The question here is at which biaxial strain in the (0001) plane the volume per atom of NiIBr (R3m) reaches 25.74 Å³, within 0.10 Å³, and calculations with MACE-MPA-0+D3(BJ) in MACE 0.3.16 are used to answer it. At our disposal are runs at the settings -1.5, 0, +1.5 and +3 % and at no others, and it is within this set that the answer has to be found.

The search opens with a run at +3 %, which gives 27.09 Å³.

It is known that stretching a crystal usually gives it more volume. With the current value too high, this fixes the side on which the search must continue, and the run with 0 % returned 25.79 Å³. That is close enough to 25.74 Å³, so no further run is needed.